Using PET-OMAD-S in UPET, I looked for the pressure at which the maximum zone-centre phonon frequency without LO shift of MoP (WC type) equals 425 cm⁻¹ to within 1 cm⁻¹. I could only run the calculations at 0, 2, 4, 6 and 8 GPa, so the answer has to come from those settings.

I started at 0 GPa and got 401 cm⁻¹. Because I had started at an extreme setting and fallen short, there was only one direction left to go. I moved to 2 GPa and obtained 406 cm⁻¹. Fitting a straight line to the last two runs points to about 9.6 GPa. The nearest setting, 8 GPa, gives 425 cm⁻¹. This is within the tolerance, so the search is over.

Here is the full record of those runs, in the order they were made.

```
pressure (GPa)	max. phonon at Γ, no LO shift (cm⁻¹)
0	401
2	406
8	425
```